This search determines the biaxial strain in the (001) plane that gives LiPN2 (I-42d) a volume per atom of 9.492 Å³ within 0.009 Å³. Each run is a PBE calculation in ABINIT. The available settings are limited to -1.5, -1, -0.5 and 0 %.

The search begins at 0 %, which gives 9.517 Å³.
So far the result is too high. It is known that stretching a crystal usually gives it more volume. This points to -1 % as the next setting, and it gives 9.430 Å³.
From a straight line through the two latest points, the target lies at about -0.29 %. At -0.5 %, the nearest setting, the result is 9.474 Å³.
The search ends without a setting inside the tolerance. Of the two neighbours -0.5 % and 0 %, which bracket 9.492 Å³, the closer result comes from -0.5 %, with 9.474 Å³. Interpolating linearly between them gives about -0.29 %.